## Tuning the minimum direct gap of ZnS (P6_3mc): a search over biaxial strain in the (10-10) plane

The aim is to find the biaxial strain in the (10-10) plane at which the minimum direct gap of ZnS (P6_3mc) reaches 1.805 eV, to within 0.020 eV. This is determined from calculations with PBE in the unnamed plane-wave code. Calculations are available only at 0, +1, +2 and +3 %.

The initial calculation, at +3 %, returns 1.700 eV.

A value below the target from the first run, taken at an end of the range, leaves only one direction open. Next in that direction is +1 %, with a result of 1.918 eV.

A linear estimate from the last two runs puts the target at roughly +2.0 %. The closest setting available is +2 %, and it gives 1.810 eV.

This meets the target within the tolerance, so the search is complete after three runs.